We want to find the strain along [001] under uniaxial stress at which the volume per atom of NaLiFe2F6 (Amm2) comes to 10.684 Å³, to within 0.008 Å³, using PBEsol calculations in Quantum ESPRESSO. Only the settings -2, -1, 0, +1 and +2 % are available for runs.

The first run, at −2 %, gives 10.602 Å³.

Our current value was too low. Physics helps here: stretching a crystal usually gives it more volume. That fixes the side of the next setting, 0 %, and the run there gave 10.669 Å³.

We are closer but not there yet, so we continued in the same direction to +2 %. It gives 10.748 Å³.

The target lies between the results at 0 % and +2 %, so the next run is at +1 %, between the two. It gives 10.707 Å³.

No available setting meets the tolerance. The neighbours 0 % and +1 % bracket the target of 10.684 Å³, yet both miss it. Of the two, 0 % comes closest with 10.669 Å³, and interpolating linearly between them puts the target near +0.4 %.